### Selecting from point defects in crystals that contain titanium by defect formation energy

Question: which of 9 point defects in crystals that contain titanium has a defect formation energy of 3.56 eV, within 0.20 eV? The defect formation energy is calculated for one candidate at a time with PBEsol in VASP 6.6.1. Earlier calculations give the following maximum shift of a host atom for the candidates.

```
candidate	crystal structure	defect	max. shift of a host atom (Å)
Hf2Ti6CN7	I4/mmm	N vacancy (site 2 of 3), cell of 31 atoms	0.070
BaSrZrTiO6	F-43m	O interstitial, cell of 31 atoms	0.507
SrTiSi2	Pmc2_1	Sr vacancy, cell of 31 atoms	0.409
La2TiMoN4	P-6m2	Ti-on-Mo antisite, cell of 32 atoms	0.042
TiTaSi2	R-3m	Si vacancy, cell of 27 atoms	0.044
Hf3TiN4	Pm-3m	Hf-on-Ti antisite, cell of 32 atoms	0.024
Ba2TiSnO6	Fm-3m	Ba vacancy, cell of 29 atoms	0.089
TiIrO4	Cmmm	N interstitial, cell of 25 atoms	0.901
TiWSi4	F222	Si vacancy (next to 9 Si, 3 Ti and 2 W), cell of 35 atoms	0.169
```

The choice of candidate relies on earlier results for point defects in crystals that contain titanium, in which a larger maximum shift of a host atom mostly came with a higher defect formation energy.

First candidate: the N vacancy in Hf2Ti6CN7, with a defect formation energy of 2.89 eV.

Since the value is below the target, the Si vacancy in TiWSi4 follows, with its larger maximum shift of a host atom of 0.169 Å. It gives 1.71 eV.

Contrary to the expected trend, the Si vacancy in TiWSi4 ends up further from the target. The maximum shift of a host atom does not account for everything. A larger maximum shift of a host atom should raise the result. Candidate the O interstitial in BaSrZrTiO6 (0.507 Å) gives 3.37 eV.

The target was 3.56 eV, and this crystal meets it. Search stopped after three runs.